Crystals of three elements: screening by elastic constant C44

This entry looks for an elastic constant C44 of 69.90 GPa, to within 3.00 GPa, among 17 crystals of three elements, calculating one candidate at a time with SevenNet-0 in SevenNet. Earlier calculations already give the mean nearest-neighbour distance of every candidate, listed below.

```
candidate         structure  mean nearest-neighbour distance (Å)
Ta2NbN3                 P-6                                 2.09
Zr3InN4               Pm-3m                                 2.31
MgMn2F6               P-3m1                                 2.19
Ca3GeAs               Pm-3m                                 2.99
Zn4CuO5               I-4m2                                 1.99
Na2Sn2O3               R-3m                                 2.28
Ni2SeS                 P3m1                                 2.19
AlInO3     cubic perovskite                                 2.01
TaMo3C4               Pm-3m                                 2.20
LiAgS                I4/mmm                                 2.40
SrHfO3     cubic perovskite                                 2.24
Al4AsP3                R-3m                                 2.54
Ag2BiSb               P-6m2                                 2.87
Zr3Ge3N8               R-3m                                 2.07
ZrMnO3                  R3c                                 2.09
TiCo2Sn             Heusler                                 2.64
Cs2IBr               P4/mmm                                 3.91
```

Among crystals of three elements, a larger mean nearest-neighbour distance has mostly gone with a lower elastic constant C44 in earlier results, so the choice is made with that in mind.

A first calculation on Ca3GeAs returns 8.13 GPa. The result lies below the target, so the search moves to a smaller mean nearest-neighbour distance. Zr3Ge3N8, at 2.07 Å, gives 69.44 GPa. That matches the target within tolerance, and the search ends with this crystal.